# Crystals of space group P4/mmm that contain palladium: finding a match for a target Young's modulus

Out of 9 crystals of space group P4/mmm that contain palladium, which one has a Young's modulus of 214.58 GPa, within 5.00 GPa? We calculate Young's modulus one candidate at a time with PET-OMat-S in UPET 0.3.1. Let's start from what we have: the formation energy of every candidate, known from earlier calculations.

```
candidate  formation energy (eV/atom)
Ga2PdPt                         −0.52
CoNi2Pd                          0.02
Ta6PdPt                         −0.20
MnFe2Pd3                        −0.09
PdRuSi4                         −0.29
MnFePd2                         −0.10
InAu2Pd                         −0.29
Fe3Co2Pd                        −0.03
BaPd2Bi2                        −0.49
```

In crystals of space group P4/mmm that contain palladium, the trend from earlier results is that the Young's modulus is mostly higher where the formation energy is higher. We'll let that guide the choice.

Starting with Ga2PdPt, the result is 62.74 GPa.

Too low. Next is MnFe2Pd3, whose formation energy is higher at −0.09 eV/atom, and it gives 161.03 GPa.

This is too low. A crystal with a higher formation energy is next. This is CoNi2Pd, with a formation energy of 0.02 eV/atom. It gives 217.24 GPa.

This crystal fits, and the search ends after three runs.